# The density of BN (zinc blende) as a function of pressure

The task is to find the pressure at which BN (zinc blende) has a density of 3.535 g/cm³, to within 0.007 g/cm³. The calculations use r2SCAN+D3(BJ) in GPAW. The calculations can be set up for the following settings and no others: 0, 4, 8 and 16 GPa.

A first run at 8 GPa returns 3.604 g/cm³. So far the result is too high. We know that pressure raises the density. This points to 0 GPa as the next setting, which gives 3.534 g/cm³. This meets the target of 3.535 g/cm³ within the tolerance, and the search stops. Interpolated between the runs, 3.535 g/cm³ corresponds to about 0.11 GPa.